**Screening crystals that contain nitrogen for a target estimated Vickers hardness**

This brief records a search among 13 crystals that contain nitrogen for an estimated Vickers hardness of 18.3 GPa (tolerance 0.4 GPa). Each candidate is calculated in turn with the unnamed code at the PBEsol level.

For each candidate, the bulk modulus has already been calculated. These values are as follows.

| candidate | structure | bulk modulus (GPa) |
|---|---|---|
| Al3AsN2 | I-4m2 | 135 |
| Si3Ge3N8 | Cc | 199 |
| Si3GeSn2N8 | Cc | 171 |
| Si3Sn3N8 | Imm2 | 224 |
| Ga3AsN2 | I-4m2 | 127 |
| Si2GeSn3N8 | Cm | 215 |
| SiGe2Sn3N8 | Cm | 204 |
| Ge3Sn3N8 | Imm2 | 196 |
| Si3Sn3N8 | Cc | 153 |
| In3AsN2 | I-4m2 | 97 |
| Ga2In5N7 | R3m | 145 |
| Si3Ge2SnN8 | Cc | 184 |
| Al4PN3 | P3m1 | 151 |

Earlier results for crystals that contain nitrogen show that those with a higher bulk modulus mostly also have a higher estimated Vickers hardness. This relation guides the choice of the next candidate.

The first candidate is In3AsN2, with an estimated Vickers hardness of 4.1 GPa.

The value lies below the target. Moving to a higher bulk modulus, the next choice is SiGe2Sn3N8 (bulk modulus: 204 GPa), with the result 18.5 GPa.

This is the crystal that was sought, and the search ends here.